The minimum direct gap of YSc2InN4 (I4/mmm) and the strain along [110] under uniaxial stress that delivers it

The aim here is to find the strain along [110] under uniaxial stress at which YSc2InN4 (I4/mmm) has a minimum direct gap of 0.61 eV, give or take 0.01 eV, using calculations with PBE in Quantum ESPRESSO 7.5. The choice is limited, as the calculations can be carried out only at -2.4, -1.6, -0.8 and 0 %.

We begin at 0 %, which yields 0.72 eV. The search began at an extreme setting, and the result came out too high. That leaves settings on one side only. Trying -0.8 % next gives 0.69 eV.

The linear estimate from the two latest runs is about -2.93 %. Running at -2.4 %, the nearest possible setting, gives 0.62 eV. This falls within the tolerance of the target, and the search ends after three runs.